Using PBEsol in GPAW 26.7.0, the band gap is calculated for candidates from a set of 8 crystals that contain caesium, one after another, until one reaches 0.835 eV within 0.090 eV. Before these calculations, the structures had been relaxed with PBE. The following table gives the known mean atomic mass of every candidate.

| candidate | mean atomic mass (u) |
|---|---|
| Cs2SnPbI6 (P4/mmm) | 135.31 |
| CsGeCl3 (R3m) | 62.38 |
| CsRbNa2H4O4 (Cm) | 27.70 |
| Cs2AlCuI6 (Fm-3m) | 111.77 |
| CsK3Cd4Sb4 (P2/m) | 98.91 |
| Cs2CdFeSi6N6 (Fm-3m) | 42.91 |
| Cs2NaInCl6 (Fm-3m) | 61.63 |
| Cs4HfSnI12 (R-3m) | 130.65 |

Among crystals that contain caesium, a higher mean atomic mass has mostly gone with a smaller band gap in earlier results, and the search makes use of this. Starting with Cs2NaInCl6, the search obtains a band gap of 2.855 eV. The result lies above the target, so the search turns to Cs2SnPbI6, whose mean atomic mass of 135.31 u is higher. Its calculated value is 0.785 eV. This crystal meets the target of 0.835 eV within the tolerance, and the search ends after two runs.